Which of 8 crystals of space group Pnma that contain selenium has a Young's modulus of 31.5 GPa, within 2.0 GPa? The Young's modulus is calculated with PET-OMat-S+D3(BJ) in UPET, one candidate at a time. For each candidate, the formation energy is already available from earlier work. The table lists them.

| candidate | formation energy (eV/atom) |
|---|---|
| In2SeS | -0.54 |
| HgSe | -0.13 |
| LaYSe3 | -1.99 |
| SbAsSe3 | -0.18 |
| LaScSe3 | -1.92 |
| ScSbSe3 | -0.96 |
| LaInSe3 | -1.27 |
| MoTeSe | -0.47 |

Earlier results for crystals of space group Pnma that contain selenium show that those with a higher formation energy mostly have a lower Young's modulus. This guides the choice of the next candidate.

For ScSbSe3, the first candidate, the result is 69.6 GPa. The result is too high. We move to a crystal with a higher formation energy, SbAsSe3 (-0.18 eV/atom), which gives 30.7 GPa. So this crystal meets the target 31.5 GPa, and no further candidates need to be checked.